This search seeks the strain along [010] under uniaxial stress at which the minimum direct gap of Ga2AsP (Pmn2_1) equals 1.12 eV within 0.01 eV, computed with PBE in GPAW. The underlying crystal structures were obtained by relaxation with PBEsol. Calculations are available only at 0, +0.8, +1.6 and +2.4 %.

The first run, at 0 %, gives 1.17 eV.
The first run, at an extreme setting, gave a value too high, so only settings on one side remain. +0.8 % is next and gives 1.12 eV.
With this result within tolerance, the search for 1.12 eV ends.